Suppose we need the mean nearest-neighbour distance of CoNi3Si8 (Pmmm) to be 2.282 Å, within 0.003 Å. Calculations with PET-OMat-S in UPET 0.3.1 tell us which pressure achieves this. Calculations are available only at the following settings: 0, 5, 10 and 15 GPa.

A first calculation at 0 GPa yields 2.323 Å.

The value so far is too high. Since pressure usually brings the atoms closer together, the next setting to try is 10 GPa, which gives 2.280 Å.

This is close enough to 2.282 Å to end the search, which took two runs in total.

If exactly 2.282 Å is wanted, interpolation between the runs suggests about 9.53 GPa.